Using VASP 6.6.1 and PBEsol, we look for the pressure at which the calculated effective electron mass of LaSc2SbO6 (R32) equals 0.390 mₑ, allowing a deviation of 0.004 mₑ. You are limited to the settings 0, 4, 8, 12 and 16 GPa, and no runs can be made at values in between.

We begin with a run at 0 GPa, which gives 0.452 mₑ. Since the first run already sat at an end of the range and came out too high, the search can only move the other way. 8 GPa gives 0.408 mₑ. A linear estimate from the last two runs puts the target at roughly 11.3 GPa. The nearest setting available is 12 GPa, which gives 0.389 mₑ. This result is within the tolerance, which completes the search.